**Search over biaxial strain in the (0001) plane for a target density of HfTi2V2N5 (R3m)**

For HfTi2V2N5 (R3m), the question is which biaxial strain in the (0001) plane gives a density of 7.55 g/cm³ within 0.01 g/cm³. Each run is a SevenNet-l3i5 calculation in SevenNet. Calculations are available only at -1.6, -0.8, 0, +0.8 and +1.6 %.

At +0.8 %, the starting point, the result is 7.60 g/cm³.

The value so far is too high. Since stretching a crystal usually lowers its density, the next run uses +1.6 %, which gives 7.55 g/cm³.

This is within the tolerance of the target, and the search ends after two runs.